The question is which of 12 films with (001) faces has an ionisation energy of 5.111 eV, within 0.100 eV. The ionisation energy is calculated for one candidate at a time with PBEsol in GPAW. Earlier calculations already give the band gap for every candidate. These values are collected in the following table.

| candidate | crystal structure | film | band gap (eV) |
|---|---|---|---|
| Mg3Zn2O5(001) | Immm | 22.5 Å | 1.4 |
| Na3AsS4(001) | I-43m | 7.0 Å | 2.1 |
| RuSe2(001) | Pa-3 | 11.9 Å | 0.5 |
| PbGeO3(001) | C2/m | 13.4 Å | 1.3 |
| LuNbO4(001) | P2/c | 10.4 Å | 3.3 |
| Na3SbSe4(001) | I-43m | 11.1 Å | 1.2 |
| AgAsO2(001) | C2 | 18.9 Å | 2.2 |
| BaBr2(001) | Pnma | 14.8 Å | 4.4 |
| Na3PS4(001) | I-43m | 10.4 Å | 2.5 |
| MgZnO2(001) | I4_1/amd | 4.3 Å | 1.3 |
| ZnSiO3(001) | C2/m | 16.6 Å | 2.7 |
| PtI2(001) | P2_1/c | 6.7 Å | 0.3 |

Among films with (001) faces, the band gap and the ionisation energy have mostly risen together in earlier results: where the band gap is larger, the ionisation energy is usually higher. The search uses this as a guide.

1. Na3AsS4(001) is calculated first and gives 6.179 eV.
2. The result is above the target. I turn to a crystal with a smaller band gap, RuSe2(001) (0.5 eV), which gives 5.031 eV.

The search is complete after two runs, since this crystal is the one that was looked for.